The aim of this experiment is to find the biaxial strain in the (001) plane at which ZnAl4SnO8 (C2/m) has a minimum direct gap of 1.430 eV, with a tolerance of 0.010 eV. The runs use PBEsol in SIESTA. The possible settings for a run are limited to -0.75, 0, +0.75 and +1.5 %, so the answer has to be found among these values.

Run 1 is made at +1.5 %. It gives 1.260 eV.

At the outer end of the range, the first run fell short of the target. This leaves one direction open, and the protocol continues with 0 %. The value obtained there is 1.434 eV. The deviation from the target is now within the tolerance. The search therefore ends after two runs.